I looked for a crystal among 10 crystals that contain zinc with a mean nearest-neighbour distance of 2.619 Å, within 0.030 Å, calculating the mean nearest-neighbour distance for one candidate at a time with PBEsol in VASP. The table below gives the known mean atomic mass for every candidate.

| candidate | mean atomic mass (u) |
|---|---|
| Li2ZnSiS4 (I-4) | 29 |
| ZnFeB8 (C2/m) | 21 |
| Li4Zn4P3N (P-43m) | 33 |
| Zn2Hg2Te3S (Pm) | 118 |
| MgZnSnO4 (Imma) | 39 |
| Ta2ZnO6 (C2/m) | 58 |
| ZnPb2Te3 (P-3m1) | 144 |
| ZnRe2 (I4/mmm) | 146 |
| ZnBeCd4Te4Se2 (P3m1) | 99 |
| Zn2Cd4Se5S (P3m1) | 84 |

I picked the next candidate using a trend seen in earlier results for crystals that contain zinc, where those with a higher mean atomic mass mostly also have a larger mean nearest-neighbour distance.

1. For the first candidate, ZnFeB8, the calculation gives 1.772 Å.
2. Because this is too low, I picked ZnPb2Te3 next, with a higher mean atomic mass (144 u). The calculation yields 3.043 Å.
3. A straight line through the last two results puts the target at a mean atomic mass of about 103 u. Of the remaining candidates, ZnBeCd4Te4Se2 comes nearest (99 u), and it gives 2.592 Å.

The search therefore ends here, with this crystal as the one sought.